Finding the thickness of a film with (010) faces that gives Zr4CN (Cmmm) a chosen density of states near the Fermi level

At which thickness of a film with (010) faces does the density of states near the Fermi level of Zr4CN (Cmmm) reach 0.85 states/eV per atom, within 0.01 states/eV per atom? Calculations with PBEsol in Quantum ESPRESSO answer this. Calculations are available only at the following settings: 3.8, 7.7, 11.5 and 15.3 Å.

Our starting point is 3.8 Å, which gives 0.98 states/eV per atom. Since the first run already sat at one end of the range of settings and its value was too high, the remaining candidates all lie on one side of it. Of these, 11.5 Å comes next, and it gives 0.80 states/eV per atom. Since the target falls between the values at 3.8 Å and 11.5 Å, we try 7.7 Å, which lies between them, and obtain 0.85 states/eV per atom. The result lies within the tolerance, so no further runs are needed.